An effective electron mass of 0.11 mₑ, with a tolerance of 0.02 mₑ, is to be found among 13 crystals of space group R3m. Each candidate is calculated separately with PBE in Quantum ESPRESSO.

For each candidate, minimum direct gap is already known from earlier calculations and is listed here:

| candidate | minimum direct gap (eV) |
|---|---|
| Ga4As3P | 0.4 |
| Zn5Te3Se2 | 0.5 |
| Al4InP5 | 1.9 |
| KNbS3 | 1.4 |
| Zn7Te5Se2 | 0.5 |
| KIO3 | 2.5 |
| Mg2ZnGeO4 | 2.1 |
| Al3GaInN5 | 1.2 |
| HfSi6C7 | 1.4 |
| Ga3InP4 | 0.9 |
| Zn7Se5S2 | 1.2 |
| Mg5Te3Se2 | 1.8 |
| AlGaIn2P4 | 0.8 |

For crystals of space group R3m, earlier results show that a larger minimum direct gap mostly goes with a larger effective electron mass. This was used to guide the choice. Mg5Te3Se2 was calculated first and gives 0.19 mₑ. Too high a value is obtained, so the search moves to a smaller minimum direct gap. KNbS3, at 1.4 eV, gives 0.43 mₑ. Against expectation from minimum direct gap, the result for KNbS3 is further off. Thus minimum direct gap is not all that counts, and the search proceeds. As the result is above the target, AlGaIn2P4 was chosen next for its smaller minimum direct gap (0.8 eV). This gives 0.10 mₑ. A value of 0.10 mₑ is found for AlGaIn2P4, which meets the target. Three runs were made.